This search looks for the biaxial strain in the (001) plane that brings the density of ZnCdTe2 (P-4m2) to 5.554 g/cm³, to within 0.006 g/cm³, using SevenNet-0 in SevenNet. Because runs can only be performed at -3, -2, -1 and 0 %, the question comes down to choosing among these settings.

Starting at -3 %, the calculation returns 5.601 g/cm³. So far the result is too high. Physics offers a guide here: stretching a crystal usually lowers its density. Following that hint, the next run uses -1 % and yields 5.518 g/cm³. On a linear estimate, the target lies at about -1.9 %. The nearest setting that can be used is -2 %, and it gives 5.558 g/cm³. This is within the tolerance of the target value, so no further runs are needed.